A search was made among 16 crystals that contain hafnium for a maximum zone-centre phonon frequency without LO shift of 705 cm⁻¹, within 10 cm⁻¹, with each candidate calculated in turn using MACE-MPA-0 in MACE.

The table below gives the known mean atomic mass of each candidate.

```
candidate   structure  mean atomic mass (u)
SrHfTiPbO6       Pmmm                    62
Ba2Hf3PbO9     P4/mmm                    77
HfSi5Ge3C3       P3m1                    48
HfTa2NbO8        Imm2                    63
SrHfAl2O6        Imm2                    42
ZrHf2CN2         I4mm                    81
Hf2TaIrO8        Cmm2                    72
Ba2HfO4        I4/mmm                    74
ZrHfNb2O8        Amm2                    49
HfTi2CN2         P3m1                    52
HfMoB4           Pmmm                    53
ZrHfNb2N4        Pmmm                    64
Ca3HfSnO7        I4mm                    44
ZrHfGe2O6        Pmm2                    51
HfTi2SiO8        C2/m                    36
ZrHf2S6          Immm                    71
```

Among crystals that contain hafnium, a higher mean atomic mass had been found mostly to go with a lower maximum zone-centre phonon frequency without LO shift in earlier results. The search made use of this trend.

Starting with ZrHf2S6, the calculation gave 267 cm⁻¹. To raise the result, a candidate with a lower mean atomic mass was selected, namely HfTi2SiO8 (36 u). It gave 801 cm⁻¹. A linear estimate based on the last two results gave a mean atomic mass of about 42 u. The candidate SrHfAl2O6, with 42 u, was closest and resulted in 763 cm⁻¹. A straight line through the last two results put the target at a mean atomic mass of about 51 u. Of the candidates left, ZrHfGe2O6 came nearest, at 51 u, and it gave 699 cm⁻¹. This crystal satisfied the requirement of 705 cm⁻¹, and the search closed after four runs.